### Finding the pressure at which La2AuSi3Ge3 (Amm2) reaches a chosen density

The question here is at which pressure the density of La2AuSi3Ge3 (Amm2) reaches 6.981 g/cm³, within 0.010 g/cm³. Calculations with PBEsol in VASP answer it. Since the calculations can only be done at 0, 1, 2 and 4 GPa, the question really comes down to which of these settings gets closest.

Starting at 0 GPa, the value is 6.821 g/cm³. The current result is too low, and pressure raises the density. Putting those two together, the next setting to try was 2 GPa. It gave 6.977 g/cm³. This is close enough to the target of 6.981 g/cm³, and the search ends after two runs.